## Which of the crystals with the wurtzite structure has the wanted maximum zone-centre phonon frequency without LO shift

Among 10 crystals with the wurtzite structure, I looked for one with a maximum zone-centre phonon frequency without LO shift of 374.5 cm⁻¹, within 20.0 cm⁻¹. I calculated the maximum zone-centre phonon frequency without LO shift with PBEsol in Quantum ESPRESSO, one candidate at a time.

Here are the candidates with their bulk modulus, as found in earlier calculations:

```json
[
  {"candidate": "AlAs", "bulk modulus (GPa)": 72.30},
  {"candidate": "InAs", "bulk modulus (GPa)": 55.35},
  {"candidate": "BeTe", "bulk modulus (GPa)": 60.94},
  {"candidate": "HgS", "bulk modulus (GPa)": 59.69},
  {"candidate": "GaP", "bulk modulus (GPa)": 85.07},
  {"candidate": "LiBr", "bulk modulus (GPa)": 20.81},
  {"candidate": "GaAs", "bulk modulus (GPa)": 69.48},
  {"candidate": "MgS", "bulk modulus (GPa)": 57.73},
  {"candidate": "BAs", "bulk modulus (GPa)": 141.35},
  {"candidate": "MoN", "bulk modulus (GPa)": 276.68}
]
```

I chose candidates using a trend from earlier results for crystals with the wurtzite structure. Within this group, a higher bulk modulus is mostly accompanied by a higher maximum zone-centre phonon frequency without LO shift. I started with LiBr, whose maximum zone-centre phonon frequency without LO shift came out as 336.6 cm⁻¹. The value lies below the target, so I went on to InAs, whose bulk modulus is higher (55.35 GPa). It gave 211.4 cm⁻¹. InAs did not follow the rule of thumb: its result moved away from the target. So the bulk modulus is only part of the picture, and the search continued. Since the result was too low, the next candidate needed a higher bulk modulus. I chose BAs, with 141.35 GPa, and got 702.0 cm⁻¹. A linear estimate from the last two results points to a bulk modulus of about 83.94 GPa. Among those left, GaP with 85.07 GPa comes closest, and its result was 367.6 cm⁻¹. That matches the target of 374.5 cm⁻¹ within the tolerance, which makes this crystal the one sought. The search took four runs.